The target is a mean nearest-neighbour distance of 2.383 Å for Si2Ge (Cm), with a tolerance of 0.001 Å. The strain along [001] under uniaxial stress is varied, and each setting is calculated with PET-OMat-S in UPET. Only the values -0.75, 0, +0.75 and +1.5 % can be sampled in the calculations.

The first run, at 0 %, gives 2.387 Å. The last value was too high. It is known that stretching a crystal usually moves its atoms apart. This points to -0.75 % as the next setting. The run gave 2.383 Å. This value is close enough to the target. The search is complete after two runs.